# Screening of crystals that contain silver for a given shear modulus

The goal is a crystal with a shear modulus of 57 GPa, within 1 GPa. The candidates are 14 crystals that contain silver. We compute them one after another with PET-OMat-S in UPET. The table gives the formation energy of the candidates, taken from earlier calculations.

```
candidate           formation energy (eV/atom)
CaLi2Ag3 (P-3m1)                       −0.2389
ZnInAgTe3 (Cm)                         −0.3465
SrNiAgAs2 (I-4m2)                      −0.4638
GaCu4Ag2Sn (Amm2)                       0.0149
CoCu4Ag (Cm)                            0.1916
NiCu4Ag3 (Pmm2)                         0.1164
ZnAg2Au (Pmm2)                         −0.0948
NiAg3 (Cu3Au type)                      0.1718
ErYCdAg (F-43m)                        −0.3363
Ni2CuAg3Sn2 (Pm)                        0.0270
Co2Ag (CdI2 type)                       0.2895
Al2CoAg (Heusler)                      −0.1854
Ti2CuAg (P4mm)                         −0.0873
TiAl2Ag (I-4m2)                        −0.1719
```

Among crystals that contain silver, those with a higher formation energy mostly have a higher shear modulus, according to earlier results. The search uses this trend. Our first candidate, Al2CoAg, yields 40 GPa. The value lies below the target, so we move to a higher formation energy. NiCu4Ag3 has 0.1164 eV/atom and gives 31 GPa. Contrary to the trend, NiCu4Ag3 takes us further from the target. This shows that the formation energy does not decide everything. We continue. Since the value is below the target, we try Co2Ag, with a higher formation energy of 0.2895 eV/atom. This gives 57 GPa. This crystal is therefore the one sought, and the search ends.